At which pressure does the volume per atom of GaIn3Pt2 (P-4m2) come to 20.069 Å³, within 0.040 Å³? This is determined with PBEsol in VASP 6.6.1. Computations were restricted to 0, 1.5, 3 and 4.5 GPa.

The calculation at 0 GPa comes first and gives 20.586 Å³.

The result is too high. It is known that pressure lowers the volume per atom, which points to 3 GPa. The run at 3 GPa gives 20.075 Å³.

The result matches the target of 20.069 Å³ within tolerance, and no further runs are needed.